Given 13 films with (010) faces that contain sulfur, we look for one whose minimum direct gap equals 1.055 eV within 0.100 eV, calculating candidates one by one with PBEsol in Quantum ESPRESSO. The table lists the mean nearest-neighbour distance of every candidate, taken from earlier calculations.

```
candidate       crystal structure                    film  mean nearest-neighbour distance (Å)
Ag2GeS3(010)               Cmc2_1                   6.9 Å                               2.2709
BaCSNCl(010)               P2_1/m                   9.1 Å                               1.9506
AgPS3(010)                   C2/m                  13.5 Å                               2.1254
ZrS2(010)                  P2_1/c                   6.3 Å                               2.4154
PbSO3(010)                 P2_1/m                   8.0 Å                               1.7362
Pb5SeS4(010)                 Immm                   8.9 Å                               2.8753
K3S2Cl3O7(010)                  –   8 Å, S at the surface                               1.7995
CuAgS(010)                   Pnma                   7.9 Å                               2.2603
CaCdS2O8(010)                Amm2                   3.5 Å                               1.6295
V2SO4(010)                      –  12 Å, S at the surface                               1.7420
CsSO2F(010)                  Pnma                  12.6 Å                               1.8545
Pb2TeS(010)                  C2/m                  11.0 Å                               2.8914
ZrTiS4(010)                P2_1/m                   3.7 Å                               2.3123
```

Among films with (010) faces that contain sulfur, a larger mean nearest-neighbour distance mostly goes with a smaller minimum direct gap, according to earlier results. The search uses this rule.

For ZrTiS4(010), the first candidate, the calculation gives 1.456 eV.

The result exceeds the target. We therefore choose Pb5SeS4(010), whose mean nearest-neighbour distance is larger (2.8753 Å), and obtain 0.804 eV.

The result is below target, so a smaller mean nearest-neighbour distance is called for. ZrS2(010) has 2.4154 Å and comes out at 1.042 eV.

The result for ZrS2(010), 1.042 eV, satisfies the condition. The search ends after three runs.